# Going through crystals that contain indium for one with the wanted band gap

This search goes through 10 crystals that contain indium looking for a band gap of 0.7 eV (tolerance 0.1 eV). Each candidate is calculated on its own, using HSE06 in VASP 6.6.1. The structures used here were relaxed with PBEsol first.

The mean atomic mass of each candidate is already known:

```
candidate,structure,mean atomic mass (u)
ScInSi2O7,C2/c,30
Al5InAs2P4,P1,44
Ga2InN3,P-3m1,49
In3SbAsP,P3m1,95
LiInTe2,P3m1,94
AgInTe2,C2/m,119
Al3Ga3In2N8,Pm,39
Ba3In2O6,I4/mmm,67
AlIn2BP4,Cm,49
GaInP2,P3m1,62
```

Earlier results for crystals that contain indium show that those with a higher mean atomic mass mostly have a smaller band gap, which helps pick the next candidate.

The first run is GaInP2, giving 1.5 eV.

The last result is above the target, so the search moves to a higher mean atomic mass. LiInTe2, with 94 u, gives 0.7 eV.

LiInTe2 does it, with 0.7 eV. That is two runs in total.